The task was to find, by calculation with r2SCAN in VASP 6.6.1, the biaxial strain in the (100) plane at which TaW (Cmme) has a density of 18.11 g/cm³ within 0.02 g/cm³. Keep in mind that we can run it at -1, -0.5, 0, +0.5 and +1 %, and at no other setting.

The first run was at 0 %, with a result of 17.92 g/cm³. Up to now the value is too low. It is known that stretching a crystal usually lowers its density. Following that, the search moves on to −1 %, where the result is 18.11 g/cm³. This result is close enough to 18.11 g/cm³, so no further runs are needed. The search took two runs in total.